## Adjusting the pressure to set the lattice thermal conductivity at 300 K of AlP (zinc blende)

The search concerned AlP (zinc blende): at which pressure would its lattice thermal conductivity at 300 K be 86.2 W/(m K), within 0.1 W/(m K)? It was carried out with PBEsol in GPAW. No settings other than 0, 0.5, 1 and 1.5 GPa could be used for the runs.

A first run was made at 1.5 GPa. It gave 88.1 W/(m K). The first run used the extreme setting at one end of the available range, and its value was already too high. Only settings on one side of it could therefore bring the value down, and the next run used 1 GPa, which gave 87.6 W/(m K). A straight line through the last two runs reached the target at about -0.40 GPa. The nearest available setting was 0 GPa, which gave 86.2 W/(m K). With this value inside the tolerance, the search was complete after three runs.